Using PET-OMat-S in UPET, I calculate the elastic constant C33 of 11 crystals of three elements one at a time until one gives 70.22 GPa within 10.00 GPa. The mean nearest-neighbour distance of each candidate is known from earlier calculations and is listed below.

| candidate | structure | mean nearest-neighbour distance (Å) |
|---|---|---|
| CsV2P2 | I4/mmm | 2.647 |
| Co4WMo | P-6m2 | 2.450 |
| InB2N3 | P3m1 | 1.630 |
| Cr2AlN | P6_3/mmc | 2.138 |
| FeNiIr2 | P4/mmm | 2.612 |
| TaAlC2 | P6_3mc | 2.034 |
| GePb3C2 | I-4m2 | 2.433 |
| NaPbSb | P4/nmm | 3.203 |
| ThNi2Si2 | I4/mmm | 2.501 |
| In2SbAs | P3m1 | 2.737 |
| Cd6TeS5 | P3m1 | 2.591 |

My choice was guided by earlier results for crystals of three elements. In these, a larger mean nearest-neighbour distance mostly comes with a lower elastic constant C33. I start with TaAlC2, whose elastic constant C33 comes out at 173.14 GPa. Too high, so next comes Cr2AlN with a larger mean nearest-neighbour distance of 2.138 Å, giving 299.30 GPa. Contrary to the rule of thumb, Cr2AlN took the value further from the target. The mean nearest-neighbour distance clearly does not decide everything, and I go on. Since the value is above the target, I choose CsV2P2, whose mean nearest-neighbour distance is larger at 2.647 Å. Its result is 64.63 GPa. It matches the target of 70.22 GPa, so the search ends with this crystal.